Finding the strain along [100] under uniaxial stress at which In2SbN (Cm) reaches a target density

The task is to find the strain along [100] under uniaxial stress at which In2SbN (Cm) has a density of 6.641 g/cm³, to within 0.005 g/cm³. Each run uses PBEsol in Quantum ESPRESSO. Runs can only be done at -3.6, -2.4, -1.2 and 0 %. Nothing in between is available.

The search begins at -2.4 %, with a result of 6.612 g/cm³. We know that stretching a crystal usually lowers its density. With the value so far too low, the next setting to try is -3.6 %. It gives 6.643 g/cm³. That is close enough to the target of 6.641 g/cm³, so the search stops here after two runs.